For ZnAu2GeS4 (I-42m), the pressure is sought that gives a volume per atom of 20.9 Å³ to within 0.1 Å³. Each setting is evaluated with PBEsol in GPAW 26.7.0. Calculations are available only at 0, 1.5, 3, 4.5 and 6 GPa, so the question can be answered only for these settings.

At 3 GPa, the initial calculation yields 20.2 Å³. Given that pressure lowers the volume per atom, and that the present value is too low, the setting 1.5 GPa follows. Its result is 20.5 Å³.

Drawing a straight line through the two most recent results puts the target near −0.5 GPa. The closest setting that can be used, 0 GPa, yields 20.9 Å³. With this value inside the tolerance, no further runs are needed.